# Search among crystals that contain iron for a given volume per atom

The 12 candidates are crystals that contain iron, and the aim is a volume per atom of 11.4 Å³ within 0.3 Å³. Calculations use PBE in VASP, one candidate per run.

Known in advance for all candidates is the mean atomic mass, given in the following table.

\begin{tabular}{lr}
\hline
candidate & mean atomic mass (u) \\
\hline
LaFeSO2 (P4/mmm) & 52 \\
Lu2Fe17C3 (R-3m) & 61 \\
FeNi2W3B (Fd-3m) & 105 \\
CaLaFe2O6 (Fm-3m) & 39 \\
Li2InFeO4 (I-4m2) & 31 \\
Zn4Fe3Cu (Im-3m) & 62 \\
TbFeP2 (P4/nmm) & 69 \\
Ti10FeSb5 (I422) & 71 \\
Fe2Rh3B2C2 (P6\_3/mmc) & 52 \\
NbFeSi (Pnma) & 59 \\
SmCr2Fe4Sb6 (Cmcm) & 93 \\
Tm3FeP3 (C2/m) & 94 \\
\hline
\end{tabular}

The choice was guided by earlier results for crystals that contain iron: where the mean atomic mass is higher, the volume per atom is mostly larger as well. The search starts with NbFeSi, for which a volume per atom of 13.6 Å³ is obtained. Too high. Next comes CaLaFe2O6, whose mean atomic mass is lower (39 u). Result: 11.2 Å³. This crystal is the one sought, and the search ends.